Among 12 crystals with the Heusler structure, a crystal with a Debye temperature of 373.2 K, within 8.0 K, was sought. Candidates were calculated one after another using SevenNet-0 in SevenNet.

Values of mean nearest-neighbour distance for each candidate, taken from earlier calculations, were as follows.

```
candidate  mean nearest-neighbour distance (Å)
LiGa2Co                                  2.548
LiCo2Si                                  2.372
NbWMo2                                   2.777
Mn2FeIr                                  2.563
TiTaW2                                   2.776
TiCo2Sn                                  2.637
LiSc2Co                                  2.800
FeCo2Pb                                  2.632
TaNbW2                                   2.810
TaW2Mo                                   2.781
MgFeCo2                                  2.528
LiIr2Si                                  2.520
```

Among crystals with the Heusler structure, a larger mean nearest-neighbour distance had mostly gone with a lower Debye temperature in earlier results, and the choice was guided by this.

Starting with TaNbW2, the result was 181.7 K. Since the last result fell short of the target, LiGa2Co was tried next, as its mean nearest-neighbour distance of 2.548 Å was smaller. It gave 238.1 K. The value was too low. The search moved to a smaller mean nearest-neighbour distance with LiCo2Si (2.372 Å), which gave 501.4 K. The result was above the target, so the next candidate had a larger mean nearest-neighbour distance. This was MgFeCo2 (2.528 Å), which gave 396.6 K. Outcome of the search: no match. Following the results and the rule used to choose candidates, the mean nearest-neighbour distance of the wanted crystal was expected to lie between 2.528 Å and 2.548 Å. No untried candidate was in that window. The closest value, 396.6 K, came from MgFeCo2.